The search seeks, among 10 crystals of four elements, one with a density of states near the Fermi level of 0.444 states/eV per atom to within 0.010 states/eV per atom, calculating each candidate in turn with WC in FLEUR. All structures are those obtained by prior relaxation with rev-vdW-DF2.

The mean atomic mass of each candidate is already known:

```
candidate    structure  mean atomic mass (u)
TiPtTe2Se2       P-3m1                 109.3
WMoP2I2          P-6m2                  99.3
GaGe2SbTe5        P3m1                 108.3
TiWSeS3           P3m1                  67.8
Re2TeSe2S         P3m1                 115.0
ReWTeS3           P3m1                  99.0
Si3Ge2PbC2        P3m1                  57.6
AlPd3Pb2Br2       Imm2                 115.1
TaWTeS3           P3m1                  98.1
TaMoTe2S2         P3m1                  99.4
```

In earlier results for crystals of four elements, those with a higher mean atomic mass mostly showed a higher density of states near the Fermi level. Candidates are chosen with this in mind.

The first candidate, TiPtTe2Se2, gives a density of states near the Fermi level of 0.586 states/eV per atom.

The value is too high. TaWTeS3 is calculated next, because its mean atomic mass of 98.1 u is lower. The result is 0.431 states/eV per atom.

A straight line through the last two results puts the target at a mean atomic mass of about 99.0 u. Of those left, ReWTeS3 comes nearest (99.0 u) and gives 0.444 states/eV per atom.

This crystal is therefore the one sought, and the search ends.